Which biaxial strain in the (111) plane gives AlAs (zinc blende) the wanted mean nearest-neighbour distance

Question: at which biaxial strain in the (111) plane does the mean nearest-neighbour distance of AlAs (zinc blende) reach 2.4625 Å, within 0.0005 Å? Answered by calculations with PBEsol in VASP 6.6.1. The calculations can be done at -0.8, 0, +0.8 and +1.6 % and at no other settings.

First run at 0 %: 2.4600 Å.

The value is too low. Stretching a crystal usually moves its atoms apart, so the search moves to +1.6 %, which gives 2.4628 Å. The target was 2.4625 Å, and this result is within tolerance. Done.